The question is which of 15 crystals that contain cadmium has an elastic constant C33 of 199 GPa, within 5 GPa. The elastic constant C33 is calculated with SevenNet-0 in SevenNet, one candidate at a time. The table below lists the formation energy of every candidate, taken from earlier calculations.

\begin{tabular}{lr}
\hline
candidate & formation energy (eV/atom) \\
\hline
Ca2ZnCdO4 (P4/mmm) & -2.0525 \\
ZnCd2HgS4 (P3m1) & -0.5288 \\
Zn3CdSeS3 (R3m) & -0.7316 \\
CaZn6CdS8 (P-42m) & -0.8894 \\
CdSnS3 (R32) & -0.3849 \\
CdGeAs2 (I-42d) & -0.1044 \\
K2CdH4 (I4/mmm) & -0.1255 \\
CeCdCuO4 (I4mm) & -1.8219 \\
Cd8Te4SeS3 (P3m1) & -0.5310 \\
MgZn2CdO4 (P-42m) & -1.6323 \\
Zn2Cd2SeS3 (R3m) & -0.6842 \\
In2Cd3O6 (R3m) & -1.2676 \\
MgZn5Cd2Se8 (P3m1) & -0.7474 \\
Cd2AsCl (P3m1) & -0.4461 \\
Hf5Cd (P-62m) & 0.0173 \\
\hline
\end{tabular}

For crystals that contain cadmium, earlier results show that a higher formation energy mostly goes with a lower elastic constant C33, and this guides the choice. For Cd2AsCl, the first candidate, the elastic constant C33 comes out as 26 GPa. Since the result is too low, Ca2ZnCdO4 is taken next, with its lower formation energy of -2.0525 eV/atom. It gives 196 GPa. This crystal is therefore the one sought, found after two runs.